Picking out one of the crystals that contain gallium by its maximum zone-centre phonon frequency without LO shift

We are looking for a crystal among 16 crystals that contain gallium whose maximum zone-centre phonon frequency without LO shift is 720 cm⁻¹ to within 20 cm⁻¹. The maximum zone-centre phonon frequency without LO shift is calculated for one candidate after another, using MACE-MPA-0+D3(BJ) in MACE. The table below lists the bulk modulus for each candidate, taken from earlier calculations.

| candidate | bulk modulus (GPa) |
|---|---|
| GaBP2 (P3m1) | 107 |
| GaIn2Se2S (Cm) | 30 |
| AlGaB2N4 (P-6m2) | 133 |
| Li3AlGa2O6 (C2/m) | 156 |
| Lu2YGaO6 (P-6m2) | 153 |
| Ga2Tl2TeSe3 (P3m1) | 27 |
| Ga4TeSe3 (Cm) | 34 |
| Y2GaInS6 (P-6m2) | 76 |
| Lu2GaInO6 (P-6m2) | 163 |
| AlGaIn2O6 (P-6m2) | 176 |
| Al3GaIn2N6 (P31m) | 173 |
| GaIn3Sb4 (Pm) | 47 |
| LaGaBi2O6 (R3) | 107 |
| Al4GaAs5 (Imm2) | 87 |
| Ga5AsP4 (R3m) | 83 |
| Ga3In5Te8 (P3m1) | 21 |

Earlier results for crystals that contain gallium show that those with a higher bulk modulus mostly have a higher maximum zone-centre phonon frequency without LO shift. We used this to guide our choice of candidates.

We begin the search with Lu2YGaO6 and obtain a maximum zone-centre phonon frequency without LO shift of 691 cm⁻¹.

That lies below the target, so we move to Li3AlGa2O6, which has a higher bulk modulus of 156 GPa. The calculation gives 614 cm⁻¹.

The result for Li3AlGa2O6 moved away from the target, against the rule of thumb. So the bulk modulus is not all that counts, and we continue the search. We need to bring the value up, so the next crystal should have a higher bulk modulus. We pick AlGaIn2O6 (176 GPa) and get 704 cm⁻¹.

With this result the crystal meets the requirement, and the search stops.